# The work function of films that contain oxygen: a screening for a target value

The search covers 9 films that contain oxygen. The target is a work function of 2.89 eV with a tolerance of 0.07 eV, and each candidate is calculated singly with PBE in the unnamed plane-wave code.

The table below lists the mean nearest-neighbour distance for each candidate. These values come from earlier calculations.

```
candidate	crystal structure	film	mean nearest-neighbour distance (Å)
BaAu2PbO4(010)	C2/m	5.7 Å	2.078
CoAgO2(11-20)	P6_3/mmc	7.2 Å	1.931
FeO(101)	P4_2/mmc	9.9 Å	1.889
HfNbO4(001)	I4_1/a	7.8 Å	1.967
Sr4As2O(100)	–	7 Å, Sr at the surface	2.753
MgCoCu4O6(100)	–	8 Å, Mg at the surface	1.896
YTiO3(100)	Pnma	11.4 Å	2.034
Ti2O(10-10)	CdI2 type	12.9 Å	2.091
Li2CrO3(010)	Cc	12.7 Å	1.858
```

In films that contain oxygen, the work function and the mean nearest-neighbour distance have mostly varied in opposite directions in earlier results. The search relies on this tendency when choosing candidates.

The calculation begins with BaAu2PbO4(010) and yields 4.61 eV. Too high a value calls for a larger mean nearest-neighbour distance. The candidate Sr4As2O(100), with 2.753 Å, is calculated next and gives 2.93 eV. It meets the target of 2.89 eV within the tolerance. The search ends after two runs.